What biaxial strain in the (001) plane gives GaInN2 (P-4m2) the volume per atom we are after

You wanted to know what biaxial strain in the (001) plane brings the volume per atom of GaInN2 (P-4m2) to 13.29 Å³, give or take 0.01 Å³. I ran PET-OMAD-S calculations in UPET to find out. The set-up only allows runs at -0.5, 0, +0.5 and +1 %, so I can't check any intermediate values.

The first run, at +1 %, gave 13.46 Å³. Because stretching a crystal usually gives it more volume, a value that is too high tells you which side of the range to search. I therefore went to 0 % and got 13.35 Å³. A straight line through the last two runs reaches the target at about −0.55 %. The nearest available setting is −0.5 %, which gave 13.29 Å³. That falls within the tolerance, so no further runs were needed.